For SiSn (Pmma), the biaxial strain in the (100) plane yielding a mean nearest-neighbour distance of 2.4961 Å to within 0.0010 Å is sought. PET-MAD-S 1.6 calculations with UPET are used for this purpose. Runs could be performed at -3.6, -2.4, -1.2 and 0 % only.

A value of 2.4872 Å results from the initial calculation at −3.6 %. Because stretching a crystal usually moves its atoms apart and the current value was too low, −2.4 % was chosen for the next run, giving 2.4964 Å. The target of 2.4961 Å is thus met within the tolerance, and no further runs were required. An interpolated setting of about −2.44 % is obtained for a value of exactly 2.4961 Å.